On the pressure required for a given volume per atom of Hf2TiMoO8 (Pmm2)

Calculations with MACE-MPA-0, performed in MACE 0.3.16, are used to determine the pressure at which Hf2TiMoO8 (Pmm2) attains a volume per atom of 10.45 Å³, to within 0.04 Å³. The set of settings at which calculations were possible is limited to 0, 4, 8 and 16 GPa.

At 4 GPa, the initial run yields 10.67 Å³. At this stage the result is too high. It is known that pressure lowers the volume per atom, and the search therefore moves to 8 GPa. This setting gives 10.45 Å³. The result is therefore within the tolerance, and the search concludes.